# The minimum direct gap of MgPbS2 (P3m1) as a function of pressure: locating the target

This part of the work searches over pressure for MgPbS2 (P3m1) until its minimum direct gap matches 1.62 eV to within 0.03 eV, using WC calculations in Elk. All geometries come from an earlier relaxation with r2SCAN. For now, the set of settings we can run is limited to 0, 2, 4 and 8 GPa.

First up is the run at 4 GPa, which gives 1.26 eV. This falls short of the target, and a single run gives no direction, so we added a run at 0 GPa. The result is 1.62 eV. That is within the tolerance, so the search ends here after two runs.